This section identifies which of 17 films with (110) faces has a work function of 4.088 eV, within 0.060 eV. The work function is calculated for one candidate at a time with PBE in GPAW. Each candidate's mean nearest-neighbour distance has been determined in earlier calculations. The values are as follows.

```
candidate,crystal structure,film,mean nearest-neighbour distance (Å)
CoN(110),zinc blende,6.0 Å,1.79
Ta2CoMo(110),Heusler,4.5 Å,2.52
LaBi(110),rock salt,14.1 Å,3.27
Ti2CN(110),P4/mmm,4.3 Å,2.08
TiMoSi2Ge2(110),F222,6.3 Å,2.51
GaCo(110),CsCl type,8.1 Å,2.46
WMoSi4(110),P4/mmm,6.8 Å,2.56
K(110),bcc,14.9 Å,4.52
Si4C(110),C2/m,7.1 Å,2.07
MnNiSb(110),half-Heusler,10.4 Å,2.50
Li2AgSn(110),Heusler,4.6 Å,2.81
Co2Cu(110),I4/mmm,5.4 Å,2.42
MnGa(110),P4/mmm,7.7 Å,2.63
ZrMoSi(110),Fmmm,4.4 Å,2.56
NiSiGe(110),half-Heusler,9.9 Å,2.38
InSe(110),rock salt,6.3 Å,2.87
ZrCdCu2(110),Heusler,6.8 Å,2.73
```

In earlier work on films with (110) faces, crystals with a larger mean nearest-neighbour distance were mostly found to have a smaller work function. The search uses this tendency to select candidates. For the first candidate, TiMoSi2Ge2(110), the calculation gives 4.247 eV. This is too high, so a crystal with a larger mean nearest-neighbour distance is taken next: ZrCdCu2(110), whose mean nearest-neighbour distance is 2.73 Å. It gives 4.088 eV. This crystal thus meets the target of 4.088 eV within the tolerance and ends the search after two runs.